Using PBEsol in VASP, I calculate the formation energy of 11 crystals of four elements one by one until one comes to -2.737 eV/atom, within 0.080 eV/atom.

The table below lists the mean nearest-neighbour distance of each candidate, taken from earlier calculations.

| candidate | structure | mean nearest-neighbour distance (Å) |
|---|---|---|
| TaFeSn2O6 | Fm-3m | 2.14 |
| Al2GaIn3P6 | P3m1 | 2.43 |
| YSc2AlN4 | Cmme | 2.20 |
| BaCd2SbP | P3m1 | 2.85 |
| TaVBi2O10 | Amm2 | 1.89 |
| Pt3RuSi3Ge | R3 | 2.48 |
| BaAlS2F | P4/mmm | 2.39 |
| AlIn5PN5 | P3m1 | 2.12 |
| Hf2WSiO8 | I-4m2 | 1.82 |
| Mn3TlAuO8 | Cm | 1.92 |
| CuAg4AuSn4 | Pm | 2.76 |

I choose the candidates using a trend from earlier results: among crystals of four elements, the formation energy is mostly higher where the mean nearest-neighbour distance is larger.

I start with YSc2AlN4. The calculation gives -1.661 eV/atom. This is too high, so I take a crystal with a smaller mean nearest-neighbour distance next: Hf2WSiO8, whose mean nearest-neighbour distance is 1.82 Å. It gives -2.782 eV/atom. It matches the target of -2.737 eV/atom within the tolerance, so this is the crystal I was looking for.